Which of the crystals that contain fluorine has the wanted volume per atom

Search over 9 crystals that contain fluorine for a volume per atom of 16.43 Å³, within 0.30 Å³. Method: SCAN+rVV10. Program: VASP. One candidate per run. Candidates and their known mean atomic mass:

```
candidate,mean atomic mass (u)
GeF3 (Fm-3m),32.4
CaF2 (fluorite),26.0
Li2HfF6 (P-31m),34.0
CaHF (half-Heusler),20.0
HfVF6 (Fm-3m),42.9
SiF3 (Fm-3m),21.3
SnF3 (Fm-3m),43.9
PbF3 (Fm-3m),66.0
CaHF (P-43m),20.0
```

Among crystals that contain fluorine, those with a higher mean atomic mass mostly have a larger volume per atom. The search uses this.

The first candidate is Li2HfF6. Its volume per atom is 10.46 Å³. Too low. Next is a crystal with a higher mean atomic mass, PbF3 at 66.0 u. Result: 22.44 Å³. This is too high. The next candidate is HfVF6, whose mean atomic mass is lower, at 42.9 u. It gives 16.36 Å³. This is the one that was looked for, with the target of 16.43 Å³ met.